The search covers 11 crystals of space group I-4m2, looking for a mean nearest-neighbour distance of 2.5661 Å give or take 0.0300 Å. Each candidate is calculated in turn, with PET-OMAD-S in UPET 0.3.1. The candidates, with their known mean atomic mass:

```
candidate     mean atomic mass (u)
MgHg2SeS2                       95
RbInH4                          34
LiLaSb2O7                       46
GeSb2Se4                        90
Ga2BSbAs2                       70
PtGe                           134
B3PN2                           15
TaNb2VC4                        58
Cd3Se2S                         88
Al3Ga2In2Sb7                    93
Y2VAsO8                         36
```

For crystals of space group I-4m2, earlier results link a higher mean atomic mass with a larger mean nearest-neighbour distance in most cases. That trend steers the choice of candidate.

Starting with Ga2BSbAs2, the result is 2.3400 Å.

Since the value is too low, GeSb2Se4 is chosen for its higher mean atomic mass of 90 u. Its result is 2.7795 Å.

On a linear estimate the target needs a mean atomic mass of about 80 u. Among the remaining candidates, Cd3Se2S is closest at 88 u. Its result is 2.5829 Å.

The crystal matches the target of 2.5661 Å, so no further crystals need checking.